Target: a band gap of 0.81 eV, within 0.20 eV. Candidates: 9 crystals of space group I-42d. Each is calculated in turn with LDA, using the unnamed code.

The mean atomic mass of each candidate is already known:

| candidate | mean atomic mass (u) |
|---|---|
| CO2 | 15 |
| SiO2 | 20 |
| GeS2 | 46 |
| SnO2 | 50 |
| ZnCl2 | 45 |
| SiN2 | 19 |
| GeSe2 | 77 |
| PbO2 | 80 |
| ZnGeP2 | 50 |

In earlier results for crystals of space group I-42d, mean atomic masses and band gaps mostly move in opposite directions. A higher mean atomic mass thus suggests a smaller band gap.

For ZnCl2, the first candidate, the band gap is 3.83 eV. Since the value is too high, the next candidate has a higher mean atomic mass: GeSe2, with 77 u. Result: 1.03 eV. By a straight line through the last two points, the target lies near a mean atomic mass of 80 u. PbO2, with 80 u, comes closest and gives 0.34 eV. All three runs are done, and none gives the wanted crystal. By the search rule and the results, its mean atomic mass should be between 77 u and 80 u, but no untried candidate falls there. The closest result was 1.03 eV, for GeSe2.